# Finding a target lattice parameter a among crystals of space group Cmm2 that contain gallium

The question is which of 11 crystals of space group Cmm2 that contain gallium has a lattice parameter a of 6.42 Å, within 0.08 Å. The lattice parameter a is calculated for one candidate at a time with PET-OMAD-S in UPET. Known values of mean atomic mass for all candidates are given in the following table.

| candidate | mean atomic mass (u) |
|---|---|
| Sc3Al3Ga2N8 | 29 |
| Ga2In2SbP3 | 73 |
| Sc3Al3Ga2As8 | 60 |
| GaIn3Sb2P2 | 90 |
| AlGa3As2N2 | 52 |
| AlGa3Bi2As2 | 100 |
| Ga2In2Sb3P | 96 |
| BaAl2Ga2 | 66 |
| AlGa3Sb2As2 | 79 |
| Sc3Al3Ga2P8 | 38 |
| Al3GaSb2As2 | 68 |

Earlier results for crystals of space group Cmm2 that contain gallium show that those with a higher mean atomic mass mostly have a larger lattice parameter a. This was used to guide the choice of candidates.

A first calculation for GaIn3Sb2P2 yields 8.54 Å.

The result is above the target. Sc3Al3Ga2N8, whose mean atomic mass is lower (29 u), is calculated next, and 6.47 Å is obtained.

With 6.47 Å, Sc3Al3Ga2N8 lies within the tolerance, and the search ends after two runs.